The question in this section is which of 12 crystals of three elements has a transverse speed of sound of 3.848 km/s, to within 0.100 km/s. The transverse speed of sound was calculated one candidate at a time with SevenNet-l3i5+D3(BJ) in SevenNet 0.13.0. Values of the mean nearest-neighbour distance from earlier calculations are available for all the candidates and are listed in the table.

```
candidate        mean nearest-neighbour distance (Å)
Sc3SbO6 (R3)                                  2.0945
Ba3Ta2O8 (R-3m)                               2.0455
YAlO3 (Imma)                                  1.9643
YInO3 (R32)                                   2.1893
ScIn3O6 (R3)                                  2.1149
CdPdO3 (Cc)                                   2.0012
Ga2SiO5 (Pnnm)                                1.7399
HfTiSe4 (Pc)                                  2.5681
AlIn3O6 (R3)                                  2.0024
Mg4HgO5 (Immm)                                2.0938
GaInS3 (R3c)                                  2.4101
Al5GaN6 (R3)                                  1.8923
```

In earlier results for crystals of three elements, the mean nearest-neighbour distance and the transverse speed of sound mostly move in opposite directions, with a larger mean nearest-neighbour distance going with a lower transverse speed of sound, and this guided the choice.

I began with GaInS3, which gives 1.675 km/s.

The value is below the target, so the next candidate has a smaller mean nearest-neighbour distance. This is CdPdO3 (2.0012 Å), which gives 1.621 km/s.

For CdPdO3 the value went the wrong way, which shows that the mean nearest-neighbour distance does not decide everything. The search carries on from here. Since the result is too low, I moved to Ga2SiO5, whose mean nearest-neighbour distance is smaller at 1.7399 Å, and this gives 3.867 km/s.

Since this is within the tolerance, the search ended here with the crystal that was being looked for, having needed three runs.